Which of 13 crystals of space group P4/mmm comes to an entropy at 298 K of 26.54 J/(K·mol of atoms), within 0.70 J/(K·mol of atoms), was determined through successive PET-OMAD-S calculations in UPET, one candidate per run.

Each candidate's mean atomic mass, which is known in advance, appears in the following table.

```
candidate  mean atomic mass (u)
AgAu                      152.4
Y2BiAs                    115.4
Cd3SnS4                    73.0
Al2RuOs                    86.3
MnFe                       55.4
ZnNiCu2                    62.8
Y2SbP                      82.6
VPt                       123.0
WMoSi4                     65.4
ZnNi                       62.0
ZrAl                       59.1
NbWSi4                     64.8
NbMo3                      95.2
```

In earlier results for crystals of space group P4/mmm, the mean atomic mass and the entropy at 298 K mostly rise together, and this relation guided which candidate came next.

1. Starting with Y2BiAs, the calculation gives an entropy at 298 K of 39.91 J/(K·mol of atoms).
2. Since the value exceeds the target, the next candidate is MnFe, whose mean atomic mass is lower at 55.4 u. Its result is 26.22 J/(K·mol of atoms).

Its result meets the target of 26.54 J/(K·mol of atoms) within the tolerance, which identifies it as the crystal sought.